Selecting from crystals that contain silicon a crystal with a chosen volume per atom

Which of 14 crystals that contain silicon reaches a volume per atom of 8.059 Å³, within 0.600 Å³, is settled by calculation. With r2SCAN in VASP, the candidates are treated one at a time.

For every candidate the mean atomic mass is already known, and the table below lists it.

| candidate | mean atomic mass (u) |
|---|---|
| HfSiO4 (F-43m) | 45 |
| Si2GeSnO8 (P-1) | 31 |
| Ga2CdSiAs4 (I-42m) | 72 |
| TiRuSi2 (P4/mmm) | 51 |
| HfSi2GeO8 (C222) | 36 |
| SiPb7 (P3m1) | 185 |
| RuMo2Si6 (P-3m1) | 51 |
| HfVSi2 (R-3m) | 71 |
| Ti2NiSi6 (I4/mmm) | 36 |
| SrAlSiH (P3m1) | 36 |
| K3SiF7 (P4/mbm) | 25 |
| GaInSiO4 (C2/m) | 40 |
| MgSiN2 (R-3m) | 20 |
| HfTi2SiO8 (C2/m) | 36 |

Within crystals that contain silicon, earlier results show a higher mean atomic mass mostly paired with a larger volume per atom, and this is what guides the choice here. The search starts with Si2GeSnO8. Its volume per atom is 9.166 Å³. To bring the value down, we move to a lower mean atomic mass and take K3SiF7, at 25 u. The calculation gives 14.530 Å³. Against expectation, K3SiF7 ends up further from the target. The mean atomic mass is a guide, not a law, and the search continues. Since the value is too high, the next candidate is MgSiN2, with a lower mean atomic mass of 20 u. Its result is 8.373 Å³. Since the result is within the tolerance, the search has found its crystal.